**Selecting from crystals of space group Cm by mean nearest-neighbour distance**

The aim is to find which of 9 crystals of space group Cm has a mean nearest-neighbour distance of 2.3805 Å, within 0.0200 Å. The mean nearest-neighbour distance is calculated for one candidate at a time with PBE in GPAW. The following table gives the known mean atomic mass of each candidate.

```
candidate   mean atomic mass (u)
Si3Ge8Sn3                   73.0
Ga3AlAs4                    67.0
TiSiN2O                     24.0
AlGa2Sb2As                  80.8
TaWMo2P4                    85.1
Si7GeC2                     29.3
GaInAs2                     83.6
Si13Ge3                     36.4
Ga2Pt3Sn2                  137.4
```

Earlier results for crystals of space group Cm show that those with a higher mean atomic mass mostly have a larger mean nearest-neighbour distance. This guides the choice of the next candidate.

The first calculation, for GaInAs2, yields a mean nearest-neighbour distance of 2.5418 Å. Above target. Next is Si3Ge8Sn3, chosen for its lower mean atomic mass (73.0 u), with the result 2.4958 Å. On a linear estimate, the target corresponds to a mean atomic mass of about 46.4 u. Among the candidates not yet tried, Si13Ge3 is closest with 36.4 u. Its result is 2.3802 Å. This is within the tolerance. The search ends after three runs with this crystal.